At which strain along [001] under uniaxial stress does the minimum optical phonon frequency of TiAlIrRu (P4mm) come to 140.5 cm⁻¹, to within 0.5 cm⁻¹? Calculations with PBE in CP2K 2026.2 are used to find out. Runs are limited to -1.5, 0, +1.5 and +3 %.

At 0 %, the calculated value is 138.3 cm⁻¹. The result falls short of the target. A second run at +1.5 %, needed to establish the direction, yields 135.4 cm⁻¹. The linear estimate is -1.1 %. The next run is therefore at -1.5 %, and it gives 140.7 cm⁻¹. The result is within the tolerance, so no further runs are needed. Total: three runs.